### The density of states near the Fermi level of crystals that contain calcium and the search for a match

Which of 11 crystals that contain calcium has a density of states near the Fermi level of 0.20 states/eV per atom, within 0.02 states/eV per atom? We calculate the density of states near the Fermi level for one candidate at a time, with LDA in CP2K. The atom positions and cell shapes come from an earlier relaxation with PBE.

Here are the candidates with their mean atomic mass, which is already known.

| candidate | structure | mean atomic mass (u) |
|---|---|---|
| Ca2SnPb3Sb2 | P-4m2 | 133.0 |
| CaAl2Si2 | P-3m1 | 30.0 |
| CaMnSi | P4/nmm | 41.0 |
| CaMnBi2 | P4/nmm | 128.2 |
| Ca2VSbO6 | I4/m | 34.9 |
| CaAl2SiPb | P3m1 | 65.9 |
| Ca3Al2GaSb | Imm2 | 52.2 |
| Ca2AgSi | Amm2 | 54.0 |
| CaFe2AsP | I4mm | 51.5 |
| Ca2VAsO6 | I4/m | 30.2 |
| CaMnPb2 | I4/mmm | 127.4 |

Earlier results give a useful hint, at least for crystals that contain calcium. The mean atomic masses and densities of states near the Fermi level mostly move together. So a candidate with a higher mean atomic mass likely has a higher density of states near the Fermi level.

1. We start with Ca2AgSi. The result is 0.61 states/eV per atom.
2. To bring the value down, we need a lower mean atomic mass. CaAl2Si2 has 30.0 u and gives 0.13 states/eV per atom.
3. A linear estimate points to a mean atomic mass near 33.5 u. The nearest remaining candidate is Ca2VSbO6, with 34.9 u. Its result is 0.49 states/eV per atom.
4. That is too high. So the next crystal should have a lower mean atomic mass. We pick Ca2VAsO6, with 30.2 u. It gives 0.44 states/eV per atom.

The search ends here without a match. Going by the results so far and the rule behind the search, the wanted crystal should have a mean atomic mass between 30.0 u and 30.2 u. None of the untried candidates falls in that range. The closest result came from CaAl2Si2, at 0.13 states/eV per atom.